The question was at which share of Hf replaced by Ge the refractive index of Hf3N4 (I-43d) would come to 2.626, with a tolerance of 0.030. Calculations with r2SCAN+D3(BJ) in the unnamed plane-wave code were used to answer it. The available settings were 0, 33.3, 66.7, 83.3 and 100 %, and no runs were made at other values.

The search began with a run at 0 % and a result of 3.182. The first result, obtained at the end of the available range, was too high. Only one direction was left to search, and 66.7 % was tried next. It gave 2.558. Because the runs at 0 % and 66.7 % lay on either side of the target, the calculation was repeated at 33.3 %, between them, giving 2.625. The value fell within the tolerance around the target of 2.626, which ended the search.